At which biaxial strain in its plane does the mean nearest-neighbour distance of CrI3 (single layer) reach 2.759 Å, within 0.001 Å? Calculations with MACE-MPA-0 in MACE are used to answer this question. Calculations are available only at the following settings: 0, +0.75, +1.5 and +3 %.

Starting at +1.5 % gives a value of 2.747 Å.

It is well established that stretching a crystal usually moves its atoms apart. As the current result was too low, the setting +3 % was the sensible next choice, and it returned 2.760 Å.

That is close enough to the target of 2.759 Å, so the search stops after two runs.

Between the runs, the value should pass through exactly 2.759 Å at approximately +2.885 %.